Setting the change in volume per atom of LiCu4As2P (P4/mmm) by pressure

At which pressure does the change in volume per atom of LiCu4As2P (P4/mmm) reach -7.001 %, within 0.600 %? PET-OMAD-S calculations in UPET are used to find out. Runs are available only at 4, 8, 12 and 16 GPa.

The search starts at 12 GPa, where the value is -17.012 %. Below target. A second point at 4 GPa is needed to see the direction and gives -6.815 %. The result matches the target of -7.001 % within the tolerance, so the search stops after two runs.